# Progress on a search of crystals of space group P-3m1 that contain iridium by density of states near the Fermi level

Which of the 10 crystals of space group P-3m1 that contain iridium reaches a density of states near the Fermi level of 1.269 states/eV per atom, within 0.040 states/eV per atom? We answer this by calculating candidates one at a time with PBE in GPAW. The candidates and their known mean atomic mass are listed in the table.

| candidate | mean atomic mass (u) |
|---|---|
| Ni2IrSi6 | 53.1 |
| NiCu3Ir2 | 105.6 |
| ZnIr2Si2 | 101.2 |
| CoIr2Si6 | 68.0 |
| IrRu4 | 119.3 |
| TiAl3Ir2 | 85.5 |
| FeNi2Ir | 91.4 |
| NiIr2Si6 | 68.0 |
| Ni3IrSi2 | 70.7 |
| PdIr | 149.3 |

Within crystals of space group P-3m1 that contain iridium, earlier results link a higher mean atomic mass to a higher density of states near the Fermi level in most cases. This relation shapes the choice of candidates.

1. The search begins with Ni3IrSi2, with a density of states near the Fermi level of 0.410 states/eV per atom.
2. Too low. We therefore moved to a higher mean atomic mass and took IrRu4, with 119.3 u. It yields 0.839 states/eV per atom.
3. That is too low, so the next candidate should have a higher mean atomic mass. We chose PdIr, whose mean atomic mass is 149.3 u, and it gives 1.244 states/eV per atom.

That matches the target of 1.269 states/eV per atom within the tolerance, and the search ends after three runs.